Which crystal to pick among crystals of two elements for a target minimum direct gap

The goal here is to find, among 17 crystals of two elements, one with a minimum direct gap of 2.249 eV, within 0.200 eV. Candidates were calculated one after another with optB88-vdW in VASP 6.6.1. Be aware that the structures were not relaxed with the same method. The relaxation was done earlier with PBE. The candidates are listed below together with their mean atomic mass, which was already available.

```
candidate    structure  mean atomic mass (u)
ZrO2              Pnma                  41.1
In2O3             Pbcn                  55.5
ZrO2          fluorite                  41.1
TiO2          I4_1/amd                  26.6
TiO2              Pbca                  26.6
In2O3             Ia-3                  55.5
SiGe              Pnma                  50.4
SiO2            P6_222                  20.0
SiSn               R3m                  73.4
HfO2          fluorite                  70.2
ZrO2          I4_1/amd                  41.1
SiO2            I4/mmm                  20.0
SnC        zinc blende                  65.4
Si3N4             P31c                  20.0
Ta2O5             Pmmn                  63.1
In2O3             Pbca                  55.5
SiC             P6_3mc                  20.0
```

Within crystals of two elements, the mean atomic mass and the minimum direct gap have mostly moved in opposite directions in earlier results: a higher mean atomic mass, a smaller minimum direct gap. That helps decide where to look.

First in line is SiC. Its minimum direct gap is 3.492 eV.

Too high, so we looked for a higher mean atomic mass. The choice is TiO2 (I4_1/amd), whose mean atomic mass is 26.6 u, and the result is 2.397 eV.

So this is the crystal we were after, and no further candidates need checking.